**The longitudinal speed of sound across crystals of three elements and the search for a target value**

Which of 10 crystals of three elements reaches a longitudinal speed of sound of 10.19 km/s within 0.10 km/s? We answer this by calculating each candidate in turn with PET-OMat-S in UPET. The following table lists the mean atomic mass, known beforehand for every candidate.

```
candidate                  mean atomic mass (u)
Hg5Te4S (I4/mmm)                            155
TiAl2Ag (Heusler)                            52
NaTaO3 (cubic perovskite)                    50
FeMoB8 (C2/m)                                24
Ni2CuSn (Amm2)                               75
AlGaCu (half-Heusler)                        53
TaW3N4 (P-3m1)                               99
Al2NiCu5 (R-3m)                              54
TiMoN2 (P4/mmm)                              43
V2GaC (R3m)                                  46
```

Among crystals of three elements, a higher mean atomic mass mostly goes with a lower longitudinal speed of sound, according to earlier results. The search uses this to pick the next candidate. For TaW3N4, the first candidate, we obtain a longitudinal speed of sound of 6.34 km/s. The value falls short, so we move to FeMoB8, with a lower mean atomic mass of 24 u. It returns 10.26 km/s. This crystal is the one the search looks for, so it ends here.